**Identification among antimony-doped crystals that contain arsenic of a crystal with a given gap between filled and empty levels**

The aim is to identify, among 9 antimony-doped crystals that contain arsenic, one whose gap between filled and empty levels equals 0.581 eV within 0.040 eV. Each candidate is calculated separately in the unnamed code using PBEsol.

The distance to the site's neighbours of each candidate is known from earlier calculations and is listed below.

```
candidate   crystal structure                      defect  mean distance to neighbours (Å)
OsAs2                    Pnnm  Sb-doped, cell of 24 atoms                             2.58
In2AsP                 Pmn2_1  Sb-doped, cell of 32 atoms                             2.77
In3AsP2                  P3m1  Sb-doped, cell of 24 atoms                             2.75
GaIn3As4                  R3m  Sb-doped, cell of 32 atoms                             2.70
HfMoAs4                    Cm  Sb-doped, cell of 36 atoms                             2.89
Mg2Si2AsP3                 C2  Sb-doped, cell of 64 atoms                             2.64
AlGaAsP                    Pm  Sb-doped, cell of 48 atoms                             2.59
RbKAs2F12                 P-1  Sb-doped, cell of 32 atoms                             1.91
CdSnAs2                 I-42d  Sb-doped, cell of 32 atoms                             2.65
```

Previous results for antimony-doped crystals that contain arsenic suggest that the gap between filled and empty levels is mostly smaller when the distance to the site's neighbours is larger, and the candidates are chosen accordingly.

The first candidate is Sb-doped In3AsP2, whose gap between filled and empty levels comes out as 0.000 eV. This lies below the target. With its smaller distance to the site's neighbours of 2.65 Å, Sb-doped CdSnAs2 is calculated next and gives 0.000 eV. With the value too low, Sb-doped OsAs2 is chosen next for its smaller distance to the site's neighbours of 2.58 Å. The calculation returns 0.590 eV. The result is within the tolerance, and the search ends with this crystal.